The aim is to find which of 15 crystals that contain chromium has a density of 4.6 g/cm³ to within 0.1 g/cm³. Candidates are taken one at a time and calculated with rVV10 in the unnamed code. The mean atomic mass is known beforehand for all candidates and is given in the following table.

| candidate | structure | mean atomic mass (u) |
|---|---|---|
| CrCuBr4 | P2/m | 73 |
| CrS2 | CdI2 type | 39 |
| VCr2Te4Se2 | C2/m | 91 |
| CrCo2S4 | P-42m | 43 |
| CrAlCl2O2 | Pmm2 | 30 |
| CrSe2 | P-3m1 | 70 |
| CrMo3O12 | Pm | 33 |
| VCrP2Se8 | C2 | 66 |
| CrBN2 | P-6m2 | 23 |
| VCrS4 | P-6m2 | 39 |
| CrMoO6 | Pm | 30 |
| CrMoO6 | P2_1/m | 30 |
| Cr2SiGeSe6 | R3 | 68 |
| TiCrCl2O2 | Pmm2 | 34 |
| CrPS3 | C2/m | 36 |

To choose among the candidates, we relied on a trend seen in earlier results for crystals that contain chromium: a higher mean atomic mass mostly comes with a higher density.

1. The search begins with CrMo3O12. Its density is 4.4 g/cm³.
2. To bring the value up, we take CrPS3, which has a higher mean atomic mass (36 u). This gives 3.1 g/cm³.
3. Against expectation, CrPS3 took us further from the target. The mean atomic mass is clearly not the only factor, so we keep searching. To bring the value up, we take CrSe2, which has a higher mean atomic mass (70 u). This gives 5.6 g/cm³.
4. Since the value is too high, the next choice is CrCo2S4, with a lower mean atomic mass of 43 u. Its result is 3.7 g/cm³.
5. Since the value is too low, the next choice is VCrP2Se8, with a higher mean atomic mass of 66 u. Its result is 4.6 g/cm³.

This crystal therefore meets the requirement, which completes the search after five runs.